Calculations with PBE+D3(BJ) in Quantum ESPRESSO determine the pressure at which the volume per atom of CdSnO2 (P4mm) comes to 15.73 Å³, within 0.09 Å³. Runs are available only at 0, 1.5, 3 and 4.5 GPa.

At 1.5 GPa, the first result is 16.28 Å³.

So far the value was too high. The next setting, 3 GPa, lies on the side indicated by the fact that pressure lowers the volume per atom. Its result was 15.69 Å³. This is within the tolerance. The search ends after two runs.